The question is which of 13 crystals of space group C2/m that contain platinum has a volume per atom of 11.96 Å³, within 0.20 Å³. We calculate the volume per atom for one candidate at a time, with PBE in SIESTA 5.4.2. Each candidate is listed below with its mean atomic mass, which is known in advance.

| candidate | mean atomic mass (u) |
|---|---|
| Fe4NiPd2Pt | 86.25 |
| Ga2Pt3Sb2 | 138.32 |
| Ca2ZrPtO6 | 46.25 |
| Fe4NiPtIr2 | 107.70 |
| CrPtO2 | 69.77 |
| Ca2HfPtO6 | 54.97 |
| Al5Cu4Pt | 58.42 |
| FePt3 | 160.27 |
| Ca2TiPtO6 | 41.91 |
| Fe4Co2NiPt | 74.38 |
| Fe3CoPt4 | 125.85 |
| Pt3Ge | 164.47 |
| PtMoPb2H12 | 44.85 |

For crystals of space group C2/m that contain platinum, earlier results indicate that the volume per atom is mostly larger when the mean atomic mass is higher. The next candidate is chosen with this in mind.

We start with Pt3Ge and obtain a volume per atom of 15.78 Å³.

Since we are above the target, we move to a lower mean atomic mass. Fe4NiPd2Pt, at 86.25 u, gives 13.33 Å³.

A straight line through the last two results puts the target at a mean atomic mass of about 42.51 u. Of the remaining candidates, Ca2TiPtO6 (41.91 u) comes nearest. It gives 11.56 Å³.

Linear estimate from the last two points: a mean atomic mass of about 51.93 u. The closest remaining candidate is Ca2HfPtO6, at 54.97 u, and it yields 12.30 Å³.

Joining the two latest results by a straight line, we expect the target near a mean atomic mass of 48.97 u. We take Ca2ZrPtO6, whose mean atomic mass of 46.25 u is nearest, and obtain 12.40 Å³.

Against expectation, the value for Ca2ZrPtO6 moved away from the target. We keep in mind that the mean atomic mass is only a rough guide and carry on. We are above the target and go to a lower mean atomic mass: the calculation for PtMoPb2H12, with a mean atomic mass of 44.85 u, yields 12.08 Å³.

That meets the target of 11.96 Å³, so the search stops with this crystal.